Calculations with LDA, run in VASP 6.6.1, were used to find the strain along [001] under uniaxial stress that brings the uniaxial stress of FeS2 (Pnnm) to −2.33 GPa, allowing a deviation of 0.50 GPa. For this question the available runs cover -1.6, -0.8, +0.8 and +1.6 % only.

The search begins at +1.6 %, where the result is 4.70 GPa. So far the result is too high. It is known that more stretching needs more tensile stress, so +0.8 % is the natural next step, and it gives 2.37 GPa. A straight line through the last two runs reaches the target at about −0.81 %. The nearest available setting is −0.8 %, which gives −2.42 GPa. This result lies within the tolerance, and the search ends.